The thickness of a film with (001) faces required for a target mean nearest-neighbour distance of HfO2 (P2_1/c)

For HfO2 (P2_1/c), the thickness of a film with (001) faces is sought at which the mean nearest-neighbour distance comes to 1.986 Å within 0.002 Å. The runs use r2SCAN+D3(BJ) in the unnamed code. Calculations are available only at the following settings: 5.2, 7.9, 10.5 and 13.1 Å.

Starting at 10.5 Å, the value comes out as 1.994 Å. This is too high, and one run does not show which way to go. A second run at 13.1 Å gives 2.020 Å. The change moved away from the target. A run on the other side, at 7.9 Å, gives 1.986 Å. The value falls inside the tolerance around the target, 1.986 Å, and the search ends.